# Setting the volume per atom of Cu2HgGeS4 (I-42m) by varying the share of S replaced by Te

The aim is the share of S replaced by Te at which Cu2HgGeS4 (I-42m) has a volume per atom of 19.4 Å³, to within 0.4 Å³. Calculations use PBEsol in GPAW. Only the settings 0, 25, 50, 75 and 100 % are available for calculation, and no values in between can be run.

Starting at 50 %, the result is 23.6 Å³. The value is too high. One run gives no direction, so the next run is at 25 %, giving 21.5 Å³.

Still short of the target in the right direction, the search continues at 0 %. It gives 19.6 Å³. That result is within the tolerance, and the search stops after three runs.